Finding the biaxial strain in the (111) plane that gives GaSb (zinc blende) the wanted band gap

The aim is to locate the biaxial strain in the (111) plane for which GaSb (zinc blende) has a band gap of 0.344 eV, accurate to 0.030 eV, and VASP calculations at the HSE06 level serve this purpose. The crystal structures used here had previously been relaxed with r2SCAN. Because runs can be performed only at -1.2, 0, +1.2 and +2.4 %, the discussion that follows is confined to these settings.

The opening run is made at 0 % and returns 0.771 eV. The result exceeds the target, but one run alone does not reveal which way to move, so a further calculation at +1.2 % follows and gives 0.539 eV.

A straight line through the last two runs reaches the target at about +2.2 %, and the nearest available setting, +2.4 %, gives 0.350 eV. This lies within the tolerance, and the search ended there.